At which thickness of a film with (001) faces does the net spin moment per atom of MnS (rock salt) reach 2.365 μB, within 0.004 μB? Calculations with PBE in VASP answer this. Only the settings 5.1, 10.2, 15.3 and 20.4 Å are available for calculation.

The first run, at 20.4 Å, gives 2.282 μB. No setting lies past the first one, and that first run gives a value that is too low. The search therefore turns to the remaining side and tries 15.3 Å, which produces 2.286 μB. We continue in the same direction to 10.2 Å and obtain 2.354 μB. That step helped but fell short, and the next run goes further, to 5.1 Å, yielding 2.367 μB. That is within the tolerance, so the search stops here.